**Matching a target minimum direct gap within crystals of space group P3_121**

Which of 8 crystals of space group P3_121 has a minimum direct gap of 2.536 eV, within 0.200 eV? I calculate the minimum direct gap one candidate at a time with HSE06@PBE in GPAW. I used structures that had already been relaxed with r2SCAN. For guidance, here is the mean atomic mass of each candidate, known beforehand.

```json
[
  {"candidate": "HgS", "mean atomic mass (u)": 116.33},
  {"candidate": "ZrO2", "mean atomic mass (u)": 41.07},
  {"candidate": "AlAsO4", "mean atomic mass (u)": 27.65},
  {"candidate": "Se", "mean atomic mass (u)": 78.97},
  {"candidate": "AlSbO4", "mean atomic mass (u)": 35.46},
  {"candidate": "SiSe2", "mean atomic mass (u)": 62.01},
  {"candidate": "AlPO4", "mean atomic mass (u)": 20.33},
  {"candidate": "AlNO4", "mean atomic mass (u)": 17.50}
]
```

Earlier results for crystals of space group P3_121 show that those with a higher mean atomic mass mostly have a smaller minimum direct gap. I use this to guide the choice.

Starting with AlPO4, I obtain 7.829 eV. Above the target, so the next candidate should have a higher mean atomic mass. Se, at 78.97 u, gives 1.927 eV. The linear estimate from the last two runs is a mean atomic mass near 72.92 u. The closest remaining candidate is SiSe2, at 62.01 u. It gives 2.686 eV. This is the crystal I was looking for, so the search ends here.